The task is to locate the pressure at which ZrRuPb2O6 (Fm-3m) reaches a density of 8.83 g/cm³, with a tolerance of 0.02 g/cm³. Calculations were done with r2SCAN in VASP. Runs are available only at 0, 2, 4 and 8 GPa.

Starting at 0 GPa yields 8.78 g/cm³. So far the value is too low, and pressure raises the density. On that basis 4 GPa is next. Outcome: 8.96 g/cm³.

From the last two points, a linear estimate places the target at about 1.1 GPa. The run at 2 GPa, the closest setting, returns 8.87 g/cm³. For the neighbouring settings 0 GPa and 2 GPa, the results sit on either side of 8.83 g/cm³, but neither lies within tolerance. The search closes here without a match. Nearest is 2 GPa at 8.87 g/cm³, and linear interpolation suggests about 1.1 GPa.

All runs described above are listed below in the order they were made.

```
pressure (GPa)  density (g/cm³)
0                          8.78
4                          8.96
2                          8.87
```